**Which of the crystals of space group P3m1 has the wanted band gap**

We look for a crystal among 9 crystals of space group P3m1 with a band gap of 2.3 eV, to within 0.1 eV. Each candidate is calculated separately, using HSE06@PBE in GPAW. We did not relax the structures with the same method: that step was done with PBEsol.

The table below lists the mean atomic mass of each candidate, which is already known.

```
candidate   mean atomic mass (u)
Mg3BeO4                       18
AlInB2N4                      27
Mg6TeS5                       36
Al5InSb6                      82
MgCd3TeSe3                    91
AlInAs2                       73
ZnBeHgTe3                    110
Al3Ga5N8                      34
Mg4TeSeS2                     46
```

To choose the next candidate, the workflow relies on earlier results for crystals of space group P3m1: in these, a higher mean atomic mass mostly comes with a smaller band gap. For the first candidate, Mg3BeO4, the calculation gives 5.7 eV. The result is above the target. We move to a crystal with a higher mean atomic mass, MgCd3TeSe3 at 91 u, and obtain 1.4 eV. Fitting a straight line to the last two results places the target at a mean atomic mass of about 76 u. AlInAs2, at 73 u, is the closest of those left, and its result is 1.2 eV. Here the rule of thumb fails: the result for AlInAs2 lies further from the target. The mean atomic mass is only part of the picture, and the search continues. Since the value is too low, we pick Mg4TeSeS2, whose mean atomic mass is lower at 46 u. The calculation gives 2.2 eV. This crystal therefore meets the target of 2.3 eV, and the search is complete after four runs.